Formation energy as a selection criterion for crystals of space group P-3m1 that contain phosphorus

The task is to find, among 9 crystals of space group P-3m1 that contain phosphorus, one with a formation energy of -0.6552 eV/atom ± 0.0200 eV/atom. The candidates are calculated one after another with PBE in SIESTA.

Values of volume per atom, known from earlier calculations, are as follows for each candidate.

| candidate | volume per atom (Å³) |
|---|---|
| CaZn2P2 | 19.24 |
| HfMoP2 | 16.20 |
| Cu3P | 12.88 |
| Mg3P2 | 19.96 |
| FeMoP2 | 13.35 |
| Nb4BPS2 | 15.14 |
| Nb4BPTe2 | 18.48 |
| ReMoP2 | 14.52 |
| Y2PTe2S | 25.00 |

For crystals of space group P-3m1 that contain phosphorus, earlier results suggest that a larger volume per atom usually comes with a lower formation energy, so the choice follows that trend.

1. The first candidate is Nb4BPTe2. Its formation energy comes out as -0.4744 eV/atom.
2. The value is too high. Moving to a larger volume per atom, we calculate Mg3P2, whose volume per atom is 19.96 Å³, and obtain -0.6532 eV/atom.

Since this value is within the tolerance of the target, the crystal is the one sought, found after two runs.